Which of 13 crystals of space group I4/mmm has a longitudinal speed of sound of 4.0 km/s, within 0.2 km/s? The longitudinal speed of sound is calculated for one candidate at a time. The calculations use PET-OMAD-S in UPET. The table below shows the volume per atom for each candidate. These values come from earlier calculations.

```
candidate   volume per atom (Å³)
Sn4PbS5                    24.04
TiGa3                      15.22
AlAg8                      16.43
Ba2Sb                      41.23
LiNi2P2                    12.65
Al2GaN3                     8.68
TlNi2S2                    17.29
Zr2HfCN2                   11.95
BaCaPd4Bi4                 25.41
YSc2N3                     12.28
WMo2                       15.45
AgTe2Se                    25.00
BaMg2Si2                   23.25
```

Among crystals of space group I4/mmm, a larger volume per atom mostly goes with a lower longitudinal speed of sound. Earlier results show this. We use it to pick the next candidate.

TiGa3 is calculated first. The result is 5.3 km/s. The value is too high. The next crystal, BaMg2Si2, has a larger volume per atom: 23.25 Å³. It gives 5.4 km/s. Against the rule of thumb, BaMg2Si2 moved the result away from the target. The volume per atom is not the only factor. The search continues. To bring the value down, we take BaCaPd4Bi4, which has a larger volume per atom (25.41 Å³). This gives 3.0 km/s. Use a straight line through the two latest results. It suggests a volume per atom of about 24.51 Å³. The nearest candidate left is Sn4PbS5, at 24.04 Å³. It gives 4.0 km/s. The search ends here. This crystal is the one sought.